This entry searches 16 crystals of space group Fddd for one whose volume per atom is 25.03 Å³ to within 1.00 Å³. Candidates are calculated one after another with PBE, using VASP. For each candidate, the table gives the mean atomic mass, which is known in advance.

```
candidate  mean atomic mass (u)
NbSn2                     110.1
Nb2Br                      88.6
TiSi2                      34.7
Rb                         85.5
As                         74.9
VSi2                       35.7
LiSb2                      83.5
SiO2                       20.0
Ho2O                      115.3
TiC2                       24.0
AlP2                       29.6
Ni                         58.7
Sr2P                       68.7
LiH2                        3.0
Ge                         72.6
Si                         28.1
```

For crystals of space group Fddd, earlier calculations indicate that where the mean atomic mass is higher, the volume per atom is mostly larger as well. This trend steers the search.

First to be calculated is Ge, which comes out at 22.19 Å³. Since the result lies below the target, the next candidate should have a higher mean atomic mass. The crystal LiSb2, with 83.5 u, gives 24.74 Å³. The value is close enough to the target of 25.03 Å³, so the search ends with this crystal.